To find a crystal among 9 crystals of four elements with a volume per atom of 9.993 Å³, within 0.500 Å³, the candidates were calculated one by one with PET-MAD-S 1.6, using UPET. Each candidate's mean atomic mass was available in advance and is shown in the table below.

```
candidate,structure,mean atomic mass (u)
NbCu2BrN2,P-6m2,54.7
TiAlWC,P6_3mc,67.7
Al5GaSb4As2,Pm,70.1
GaIn3SbP3,R3m,78.6
LaCuSO,P-6m2,62.6
Al2Ga3As3N2,Imm2,51.6
NaY2Zn8In,Pmm2,69.9
HfSiGe2O8,Immm,40.0
Al12CuAgIr2,P3m1,55.0
```

Previous results for crystals of four elements indicated that the mean atomic mass and the volume per atom mostly rose together, with a higher mean atomic mass usually meaning a larger volume per atom. This informed the selection. The first candidate was GaIn3SbP3, whose volume per atom came out as 26.366 Å³. To bring the value down, the search moved to a lower mean atomic mass: HfSiGe2O8, with 40.0 u, gave 9.785 Å³. The search therefore ended with this crystal, which came within the tolerance of the target.